Reaching a chosen density of states near the Fermi level in Fe2CoNiB4 (Pm) by adjusting share of B replaced by Al

Calculations with PW91 in SIESTA 5.4.2 are used to determine the share of B replaced by Al at which the density of states near the Fermi level of Fe2CoNiB4 (Pm) comes to 0.528 states/eV per atom, within a tolerance of 0.004 states/eV per atom. The structures used here were not relaxed with the same method but had been relaxed beforehand with LDA. Runs can be made at 0, 6.25, 12.5 and 25 %, but not at values in between or beyond these.

At 0 %, the initial run gives a value of 0.497 states/eV per atom.

With the first setting at the end of the range giving a value that is too low, there is only one direction left in which to look. The search therefore continues with 12.5 %, which yields 0.527 states/eV per atom. That is within the tolerance around the target of 0.528 states/eV per atom, which brings the search to an end.